The task is to find which of 10 point defects in crystals that contain zinc has a change in volume per atom of 1.4 %, within 0.1 %. The change in volume per atom is calculated for one candidate at a time with SevenNet-l3i5 in SevenNet 0.13.0. The distance to the site's neighbours of each candidate is known from earlier calculations and is listed below.

| candidate | crystal structure | defect | mean distance to neighbours (Å) |
|---|---|---|---|
| Mg2Zn3CdTe6 | P3m1 | 16.7% Sb | 2.68 |
| ZnBeO2 | P3m1 | Sb-doped, cell of 48 atoms | 2.16 |
| ZnIn4CdO8 | F-43m | 6.25% N | 2.16 |
| ZnCdSeS | P3m1 | 25% In | 2.61 |
| Zn3CdSeS3 | R3m | Bi-doped, cell of 32 atoms | 2.75 |
| Mg4ZnO5 | R-3m | Ga-doped, cell of 40 atoms | 2.16 |
| MgZn4CdO6 | P3m1 | 6.25% Mn | 2.08 |
| Mg4Zn3O7 | R-3m | 16.7% In | 2.46 |
| Mg2Zn2SeS3 | P3m1 | As-doped, cell of 32 atoms | 2.39 |
| ZnS | P6_3mc | Ta-doped, cell of 36 atoms | 2.40 |

Earlier results for point defects in crystals that contain zinc show that those with a larger distance to the site's neighbours mostly have a larger change in volume per atom. This guides the choice of candidates.

The search begins with Mg4Zn3O7 with 16.7% In, which gives 3.0 %. With the value too high, the next choice is Sb-doped ZnBeO2, whose distance to the site's neighbours of 2.16 Å is smaller. The calculation gives 1.4 %. This lies within the tolerance, which identifies this crystal as the one sought.